Using PBE+D3(BJ) in CP2K, I looked for the shear strain between [11-20] and [1-100] at which the minimum direct gap of AlIn5As3P3 (P3m1) equals 0.260 eV to within 0.010 eV. All structures were first relaxed with PBEsol, and the calculations start from those. The settings available to me were limited to 0, +1.8, +3.6 and +5.4 %.

My first run, at +1.8 %, gives 0.296 eV. That is too high, and one run does not tell me which way to go, so I tried 0 % next. It gives 0.353 eV. Fitting a straight line to the last two runs points to about +2.9 %. The nearest setting, +3.6 %, gives 0.232 eV. Here the search comes up empty. The results for +1.8 % and +3.6 %, two neighbouring settings, lie on either side of the target of 0.260 eV, but both fall outside the tolerance. +3.6 % is the closer, giving 0.232 eV, and a straight line between the two reaches the target near +2.8 %.